Among 11 crystals that contain lithium, a crystal with an effective hole mass of 2.20 mₑ, within 0.09 mₑ, is sought. The candidates are calculated individually with LDA in SIESTA. The crystal structures had been relaxed beforehand with PBE.

The minimum direct gap of each candidate is known from earlier calculations and is listed below.

```
candidate      structure  minimum direct gap (eV)
CsLiS2              P3m1                    0.989
Li2NbBiO6            R-3                    1.404
KLiS2               P3m1                    0.952
LiPC2O6              R32                    2.689
NaLiCu2Te2         P-3m1                    0.741
LiNbS3               R3c                    0.916
LiAuTe              Fddd                    1.669
NaLiSe      half-Heusler                    2.387
RbLiS2              P3m1                    0.929
NaLiNb2O6             R3                    3.118
NaLiTaNbO6            R3                    3.081
```

Previous calculations on crystals that contain lithium show that a larger effective hole mass is mostly found together with a larger minimum direct gap. The next candidate is chosen with this in mind.

The search starts with CsLiS2, and the result is 1.99 mₑ.

The last value being too low, Li2NbBiO6 follows, with a larger minimum direct gap of 1.404 eV. It returns 2.17 mₑ.

This candidate satisfies the target within the tolerance, which completes the search after two runs.